For WSe2 (single layer), the lattice parameter a depends on the share of Se replaced by S. Runs with PBE in VASP are used to find where it equals 3.23 Å, within 0.01 Å. Calculations can be run only at the settings 0, 25, 50, 75 and 100 %.

The first run, at 0 %, gives 3.30 Å. With the first run at the edge of the range and its value too high, one side of the range is closed. The next run is at 25 %. Its value is 3.27 Å. The last two runs define a straight line. It meets the target at roughly 58 %, so the next run is at 50 %. The value is 3.23 Å. This meets the target of 3.23 Å within the tolerance. The search stops after three runs.